**Searching among crystals of space group P4/mmm that contain chlorine for a prescribed mean nearest-neighbour distance**

Among 12 crystals of space group P4/mmm that contain chlorine, we look for one whose mean nearest-neighbour distance comes to 1.8947 Å within 0.0400 Å, calculating the mean nearest-neighbour distance with PET-OMAD-S in UPET 0.3.1 for one candidate after another.

What is known in advance is the mean atomic mass of each candidate, set out below.

| candidate | mean atomic mass (u) |
|---|---|
| Li2ICl | 44 |
| Cs2SnPbCl6 | 80 |
| K2ScTlCl6 | 54 |
| Cs2InBiCl6 | 80 |
| Mg2CdSbCl3 | 56 |
| Ca6AsPCl6 | 40 |
| Cu4BN2Cl | 41 |
| KSn2PCl6 | 52 |
| KAgCl2 | 54 |
| Li2ClF | 17 |
| Li4BN2Cl | 13 |
| Cs2GaTlCl6 | 75 |

The candidates are chosen with a rule drawn from earlier results for crystals of space group P4/mmm that contain chlorine, in which those with a higher mean atomic mass have mostly shown a larger mean nearest-neighbour distance.

Taking Mg2CdSbCl3 as the first candidate, we obtain a mean nearest-neighbour distance of 2.7157 Å. Since the result exceeds the target, we turn to a lower mean atomic mass and take Li4BN2Cl, with 13 u, which gives 1.8697 Å. This is the crystal that was sought, and the search ends here.